Using the unnamed code and LDA, we look for the strain along [010] under uniaxial stress at which the calculated density of Ni4AgAuSn4 (Pm) equals 10.474 g/cm³, allowing a deviation of 0.007 g/cm³. The calculations in this exercise can only be run at the following settings: -2.4, -1.2, 0, +1.2 and +2.4 %.

A first run at 0 % gives a value of 10.437 g/cm³. Our current result is too low, and we know that stretching a crystal usually lowers its density. This tells us which side of the range to search, and the next run, with -2.4 %, gives 10.502 g/cm³. If we draw a straight line through the two most recent results, it meets the target near -1.4 %. We therefore run at -1.2 %, the closest setting we can use, and get 10.475 g/cm³. This result is within the tolerance, which completes the search.

Here are all the runs from this section, listed in the order they were carried out.

| strain (%) | density (g/cm³) |
|---|---|
| 0 | 10.437 |
| -2.4 | 10.502 |
| -1.2 | 10.475 |